### InSe (R3m): mean nearest-neighbour distance against biaxial strain in the (0001) plane

Calculations with r2SCAN+D4 in VASP are used to find a suitable biaxial strain in the (0001) plane for InSe (R3m). The target is a mean nearest-neighbour distance of 2.637 Å. The tolerance is 0.001 Å. Runs are possible only at the following settings: -3, -2, -1 and 0 %.

At 0 %, the first run gives 2.647 Å. The current value is too high. It is known that stretching a crystal usually moves its atoms apart. The search therefore moves to −2 %, which gives 2.628 Å. A linear estimate from the last two runs puts the target near −1.1 %. The closest setting that can be used is −1 %. It gives 2.637 Å. The target of 2.637 Å is reached within the tolerance. The search stops after three runs.